## A target maximum zone-centre phonon frequency without LO shift among crystals that contain manganese

The search covers 11 crystals that contain manganese, looking for a maximum zone-centre phonon frequency without LO shift of 191.2 cm⁻¹ give or take 6.0 cm⁻¹. Each candidate is calculated in turn, with PBEsol in VASP.

Earlier calculations give the mean nearest-neighbour distance of each candidate, as listed below.

```
candidate,structure,mean nearest-neighbour distance (Å)
MnPt2Sn,Heusler,2.75
MnGaNi2,Heusler,2.47
MnFe2Co,P4mm,2.41
MnAg,CsCl type,2.74
Mn2CoNi,P2/m,2.42
MnAuSb,half-Heusler,2.75
MgMnCd2S4,Pm,2.43
MnCdCoSi,P4mm,2.45
Mn2MoSi,Heusler,2.48
MnRh,CsCl type,2.59
MnCdS2,R3m,2.42
```

Among crystals that contain manganese, a larger mean nearest-neighbour distance has mostly gone with a lower maximum zone-centre phonon frequency without LO shift in earlier results. The search uses this as a guide, within crystals that contain manganese. The first candidate is Mn2MoSi, with a maximum zone-centre phonon frequency without LO shift of 338.3 cm⁻¹. That is too high, so next comes a crystal with a larger mean nearest-neighbour distance: MnPt2Sn, at 2.75 Å. It gives 178.7 cm⁻¹. On a linear estimate the target needs a mean nearest-neighbour distance of about 2.73 Å. Among the remaining candidates, MnAg is closest at 2.74 Å. Its result is 192.7 cm⁻¹. This is the crystal in question, and the search ends.